The substitution energy of 9 point defects in crystals that contain silicon is not yet known. One with 4.48 eV, within 0.40 eV, is wanted. They are calculated one at a time with r2SCAN in the unnamed plane-wave code.

The distance to the site's neighbours of each candidate is known from earlier calculations. The table lists it.

| candidate | crystal structure | defect | mean distance to neighbours (Å) |
|---|---|---|---|
| Hf3Si2 | P4/mbm | Ga-doped, cell of 30 atoms | 2.76 |
| WMoSi2Ge2 | Cmmm | Ga-doped, cell of 36 atoms | 2.67 |
| ZnAg6Si | Pmm2 | In-doped, cell of 32 atoms | 2.94 |
| NbReSi | P-62m | As-doped, cell of 27 atoms | 2.58 |
| Si13Sn | R3 | B-doped, cell of 28 atoms | 2.12 |
| MgGa2SiN4 | I-42m | Ge-doped, cell of 40 atoms | 1.91 |
| ZrSiGe2O8 | C2/m | Bi-doped, cell of 48 atoms | 2.16 |
| MgSiO3 | R-3 | Au-doped, cell of 70 atoms | 2.25 |
| Ti2NbSi2 | P4/mbm | Sc-doped, cell of 30 atoms | 2.68 |

Earlier results for point defects in crystals that contain silicon show that a larger distance to the site's neighbours mostly goes with a lower substitution energy. This guides the choice among the candidates. The search starts with Sc-doped Ti2NbSi2. The result is 0.47 eV. That is too low. The next candidate has a smaller distance to the site's neighbours. It is Au-doped MgSiO3, at 2.25 Å, and it gives 8.94 eV. A straight line through the last two results puts the target at a distance to the site's neighbours of about 2.48 Å. Of the candidates left, As-doped NbReSi is closest, at 2.58 Å. It gives 1.24 eV. The expected range for the distance to the site's neighbours is 2.25 Å to 2.58 Å. It follows from the results so far and the rule that guided the search. No untried candidate lies inside it. The closest result was As-doped NbReSi's, at 1.24 eV. The search ends here.